**Finding the strain along [001] under uniaxial stress that gives FeCoB2 (Pmc2_1) a chosen volume per atom**

This section finds the strain along [001] under uniaxial stress at which the volume per atom of FeCoB2 (Pmc2_1) comes to 7.794 Å³, within 0.004 Å³, using calculations with MACE-MPA-0 in MACE 0.3.16. Calculations are available only at 0, +0.8, +1.6 and +2.4 %.

The calculation at 0 %, the first in the series, gives 7.735 Å³.

The value found up to this point is too low. Stretching a crystal usually gives it more volume, so the search moves to +0.8 %, where the result is 7.763 Å³.

On a straight line through the last two runs, the target falls at roughly +1.69 %. The next run is therefore at +1.6 %, which gives 7.791 Å³.

That is close enough to the target of 7.794 Å³, and the search stops here.